The task in this entry is to find the biaxial strain in the (100) plane at which the in-plane stress of ScAlO3 (Cm) comes to -1.81 GPa, with a tolerance of 0.30 GPa. I use rigid-ion Morse in LAMMPS. The available settings are limited to -2, -1, +1 and +2 %. No other settings can be run.

A first calculation at +2 % yields 2.52 GPa. The value so far is too high. Since more stretching needs more tensile stress, I move to +1 %, which gives 1.69 GPa.

The change was in the right direction but too small, so I take -1 % next and obtain -1.91 GPa. With this value inside the tolerance, the search is complete after three runs. By interpolating between the runs I estimate that exactly -1.81 GPa is reached at about -0.94 %.